The task is to find the strain along [001] under uniaxial stress at which the volume per atom of MoB (I4_1/amd) reaches 10.25 Å³, to within 0.01 Å³. Calculations with r2SCAN in VASP are used to answer it. Only the settings -4.5, -3, -1.5 and 0 % are available for calculation.

The initial run was made at 0 % and gave 10.32 Å³.

The value so far is too high. Since stretching a crystal usually gives it more volume, the next setting is −1.5 %, on the side this indicates. It gives 10.25 Å³.

The value falls within tolerance, which concludes the search after two runs.